Search among 13 crystals of space group P-6m2 for one with a density of 4.394 g/cm³, with a tolerance of 0.300 g/cm³. The density of each candidate is calculated in turn, with PBE in SIESTA.

Already available for every candidate is the mean atomic mass, listed here.

```
candidate  mean atomic mass (u)
K2Zn2CO                      39
TiNbSi2                      49
NbVN2                        43
Na4CaCS                      25
MgZnO2                       30
CuScO2                       35
SrPbP                       109
WMo6C7                       60
VWN2                         66
Ni4SiSn                      64
MgSiN2                       20
Ag6SeC                       92
Al7Co                        31
```

Within crystals of space group P-6m2, earlier results mostly pair a higher mean atomic mass with a higher density. The selection follows this. A first calculation on TiNbSi2 returns 5.204 g/cm³. With the value too high, NbVN2 comes next for its lower mean atomic mass of 43 u, and it gives 7.214 g/cm³. So the rule of thumb fails for NbVN2, whose result moved away from the target. Other factors besides mean atomic mass are at work, and the search continues. With the value too high, Na4CaCS comes next for its lower mean atomic mass of 25 u, and it gives 1.864 g/cm³. A linear estimate from the last two results places the target near a mean atomic mass of 34 u. The closest remaining candidate is CuScO2 (35 u), which gives 4.653 g/cm³. That matches the target within tolerance, and the search ends with this crystal.